A target formation energy among crystals that contain carbon

The search looks among 12 crystals that contain carbon for one with a formation energy of 0.23 eV/atom, within 0.04 eV/atom. Each candidate is calculated in turn with PET-MAD-S 1.6 in UPET. The volume per atom of every candidate is known from earlier calculations. It is listed in the following table.

| candidate | structure | volume per atom (Å³) |
|---|---|---|
| ZrTi2WC4 | I-4m2 | 10.88 |
| LaRuC | P4/nmm | 19.28 |
| TaNbCN | P3 | 11.85 |
| Sn3C | P-3m1 | 23.73 |
| ZnCdC2N4 | R-3m | 11.81 |
| Ta5NbC6 | P-3m1 | 11.13 |
| NbWCN | Pmm2 | 10.76 |
| NbC | zinc blende | 14.12 |
| Hf3Mo3C2N4 | P3m1 | 11.24 |
| Si5Ge6C | P3m1 | 19.70 |
| Si5GeC6 | P3m1 | 10.62 |
| Ti2CN | P4/mmm | 9.88 |

Among crystals that contain carbon, a larger volume per atom mostly goes with a higher formation energy, according to earlier results. The search made use of this.

1. Sn3C is calculated first. Its formation energy comes out as 0.77 eV/atom.
2. The result is above the target. So the next candidate has a smaller volume per atom: Si5Ge6C, at 19.70 Å³. It gives 0.24 eV/atom.

This is the crystal that was looked for. No further crystals were checked.